I wanted to find the biaxial strain in the (001) plane at which K2SnBr6 (Fm-3m) had an in-plane stress of -0.17 GPa, to within 0.03 GPa, and ran r2SCAN calculations in VASP to find it. Runs were possible at -1.6, -0.8, +0.8 and +1.6 % and at no other settings.

I started at -1.6 %, which gave -0.37 GPa. The result so far was too low, and more stretching needs more tensile stress. That pointed to -0.8 % as the next setting, which gave -0.17 GPa. The result was within the tolerance, which ended the search after two runs.